# Search over biaxial strain in the (110) plane for the wanted volume per atom of TaRu (P4/mmm)

The question for TaRu (P4/mmm) is at which biaxial strain in the (110) plane its volume per atom reaches 15.68 Å³, within 0.02 Å³. We are answering it with PET-OMAD-S calculations in UPET 0.3.1. We can carry out the calculations at -1, 0, +1 and +2 %, and at no other settings.

The first run, at 0 %, gives 15.46 Å³.

Our current value is too low, and stretching a crystal usually gives it more volume. That tells us which side to search, so the next setting was +2 %, giving 15.67 Å³.

With 15.67 Å³ at +2 %, the target of 15.68 Å³ is met, and we stop there after two runs.